For GeBi2Te2S2 (I-4m2), the pressure is to be found at which the lattice parameter c equals 10.9689 Å to within 0.0200 Å. The question is answered by calculations with PET-MAD-S 1.6, using UPET. No settings other than 0, 2, 4, 6 and 8 GPa were considered in the calculations.

A first run is made at 8 GPa. It gives 10.5046 Å. The next run used 4 GPa, which gave 10.7050 Å. This setting was chosen on the side indicated by physics, since pressure usually shortens the lattice parameters and the preceding value was too low. A straight line through the last two runs reaches the target at about -1.3 GPa. The nearest available setting is 0 GPa, which gives 10.9773 Å. The deviation from the target is within the tolerance. The search was therefore closed.